Se (C2/m): pressure for a specified mean nearest-neighbour distance

At which pressure does Se (C2/m) have a mean nearest-neighbour distance of 2.666 Å, within 0.001 Å? This is determined with PBEsol calculations in VASP. Runs are possible only at 0, 1.5, 3, 4.5 and 6 GPa.

The first run, at 3 GPa, gives 2.651 Å.
The current value is too low, and pressure usually brings the atoms closer together. The search therefore moves to 1.5 GPa. The result there is 2.660 Å.
From a straight line through the last two points, the target lies near 0.5 GPa. At 0 GPa, the nearest setting, the result is 2.665 Å.
The target is met within the tolerance, which ends the search.